**The electronic permittivity of crystals that contain rubidium and a search for a target value**

We look for an electronic permittivity of 2.139, within 0.030, among 12 crystals that contain rubidium. The electronic permittivity is calculated with PBE in VASP, one candidate at a time. We already know the minimum direct gap of each candidate from earlier calculations:

<table>
<tr><th>candidate</th><th>structure</th><th>minimum direct gap (eV)</th></tr>
<tr><td>CsRbClF</td><td>P4mm</td><td>4.8</td></tr>
<tr><td>Rb4SeS4</td><td>P-43m</td><td>1.5</td></tr>
<tr><td>Rb2ZrF6</td><td>P-3m1</td><td>6.9</td></tr>
<tr><td>Rb2BrCl</td><td>P4/mmm</td><td>4.2</td></tr>
<tr><td>RbKCd2F6</td><td>Fm-3m</td><td>3.1</td></tr>
<tr><td>RbAlF4</td><td>P4/mbm</td><td>7.0</td></tr>
<tr><td>RbNaHI</td><td>P4mm</td><td>3.6</td></tr>
<tr><td>Rb2TiF6</td><td>P-3m1</td><td>4.9</td></tr>
<tr><td>Cs2RbCl3</td><td>I4/mmm</td><td>4.8</td></tr>
<tr><td>Rb2HfF6</td><td>P-3m1</td><td>7.1</td></tr>
<tr><td>CsRbCd2F6</td><td>Fm-3m</td><td>3.2</td></tr>
<tr><td>RbAlO2</td><td>Pna2_1</td><td>3.7</td></tr>
</table>

Earlier results for crystals that contain rubidium show that those with a larger minimum direct gap mostly have a lower electronic permittivity. We use this to guide the choice.

First up is Rb2TiF6, with an electronic permittivity of 2.267. That is too high. So next we pick a crystal with a larger minimum direct gap: RbAlF4, at 7.0 eV. It gives 2.044. Too low. The next candidate should have a smaller minimum direct gap. We choose Rb2ZrF6, whose minimum direct gap is 6.9 eV, and get 2.152. The search is over after three runs: this crystal is the one we were looking for.